## A step-by-step search among crystals of space group P2/c for a target effective hole mass

The target is an effective hole mass of 1.8 mₑ, with a tolerance of 0.1 mₑ. There are 9 crystals of space group P2/c to choose from. We calculate them one at a time, with PBE in GPAW.

We already know the band gap for every candidate from earlier calculations. Here they are.

```
candidate  band gap (eV)
HfSnO4             3.240
YTaO4              4.034
SrMgZnN2           1.080
NaAuTe4            0.406
TaInO4             3.511
NbBiO4             2.069
KSbSe2             1.132
YNbO4              3.435
CsSbSe2            1.377
```

Earlier work on crystals of space group P2/c gives us a hint. If the band gap is larger, the effective hole mass is mostly larger as well. We follow this hint when choosing. The search starts at TaInO4. There the effective hole mass is 2.1 mₑ. The result is above what we want. We turn to HfSnO4, which has a smaller band gap of 3.240 eV. Its calculation gives 2.1 mₑ. The target is lower than this. We move to a crystal with a smaller band gap. That is CsSbSe2, at 1.377 eV. The result is 1.9 mₑ. This crystal is the one we wanted. The search ends after three runs.